### Biaxial strain in the (100) plane as a handle on the strain normal to the plane of MgZnO2 (P-4m2)

We look for the biaxial strain in the (100) plane at which MgZnO2 (P-4m2) has a strain normal to the plane of -1.731 %, within 0.200 %, using SCAN in VASP 6.6.1. Runs are possible only at the following settings: -2, -1, +1 and +2 %.

The search begins with a run at +1 %, which gives -0.698 %.

Because a crystal that is stretched in a plane usually gets thinner across it, a value that is too high calls for +2 % next. This run gives -1.684 %. That is close enough to the target of -1.731 %, and the search stops.